The task is to find, among 12 crystals of space group C2/m that contain nitrogen, one whose band gap equals 1.477 eV within 0.060 eV. Calculations with PW91 in FLEUR are done one candidate at a time. The structures used here come from an earlier relaxation with PBE. We already know the mean atomic mass of all candidates. It is listed below.

| candidate | mean atomic mass (u) |
|---|---|
| Al3InN4 | 31.5 |
| YSc6GaN8 | 33.8 |
| Sc2Al2GaN5 | 28.4 |
| Nb3Mo2N5 | 54.1 |
| Nb2Mo4N3 | 68.0 |
| HfW3Mo2N6 | 83.8 |
| YSc6InN8 | 36.6 |
| Hf2CN | 95.7 |
| Sc3AlN4 | 27.2 |
| YSc2AlN4 | 32.7 |
| TaNb3C2N2 | 64.0 |
| ScInN2 | 46.9 |

The choice is guided by a trend. For crystals of space group C2/m that contain nitrogen, those with a higher mean atomic mass mostly show a smaller band gap.

A first calculation, for Al3InN4, gives a band gap of 2.921 eV.

This is too high. The next candidate should have a higher mean atomic mass. We take Nb2Mo4N3, with a mean atomic mass of 68.0 u. It gives 0.000 eV.

On a linear estimate, the target corresponds to a mean atomic mass of about 49.5 u. The nearest remaining candidate is ScInN2, with a mean atomic mass of 46.9 u. It yields 1.440 eV.

The result matches the target of 1.477 eV. This crystal is the one sought.